Picking one of the crystals that contain selenium to match a minimum direct gap

Question: which of 15 crystals that contain selenium has a minimum direct gap of 0.96 eV, within 0.08 eV? Minimum direct gap was calculated one candidate at a time with r2SCAN+D3(BJ) in GPAW 26.7.0. The input structures are r2SCAN-relaxed.

Mean atomic mass is available for all candidates beforehand:

| candidate | mean atomic mass (u) |
|---|---|
| AlCuSe2 (I-42d) | 62.1 |
| Cd2TeSe (Cm) | 107.8 |
| In2SeS2 (Imm2) | 74.5 |
| CaCu2GeSe4 (I-42m) | 69.5 |
| ZnSe (zinc blende) | 72.2 |
| Al2CdSe4 (I-4) | 68.9 |
| GeSnSeS3 (Ima2) | 61.1 |
| RbSe3Cl (R3m) | 71.6 |
| ZnSe (wurtzite) | 72.2 |
| Na2Se (antifluorite) | 41.7 |
| CdSe (wurtzite) | 95.7 |
| Al2SeS2 (Imm2) | 39.4 |
| Li2Se (antifluorite) | 31.0 |
| Ga2Se3 (Imm2) | 75.3 |
| Cd4Te2SeS (P3m1) | 102.0 |

Among crystals that contain selenium, a higher mean atomic mass has mostly gone with a smaller minimum direct gap in earlier results, so the search uses that. Al2CdSe4 first: 2.66 eV. Too high, so next a crystal with a higher mean atomic mass: Cd2TeSe (107.8 u), which gives 0.92 eV. That is close enough to 0.96 eV to be within the tolerance, so this crystal is the one sought.